## Finding the biaxial strain in the (001) plane that gives Nb2O5 (Pmm2) a target minimum direct gap

At what biaxial strain in the (001) plane does the minimum direct gap of Nb2O5 (Pmm2) reach 3.5 eV, within 0.1 eV? We answer this with HSE06@PBE calculations in GPAW 26.7.0. All structures were relaxed with PBE before these calculations. Only 0, +1.5, +3 and +4.5 % can be used as settings for the runs.

A first calculation at 0 % yields 4.0 eV. Starting from an extreme setting gave a value above the target. That leaves only the settings on one side, and +1.5 % comes next, at 3.9 eV. Right direction, not far enough: the run at +3 % yields 3.7 eV. Linearly, the target should lie near +4.5 %. The closest setting available is +4.5 %, and it gives 3.5 eV. That meets the tolerance, and the search finishes after four runs.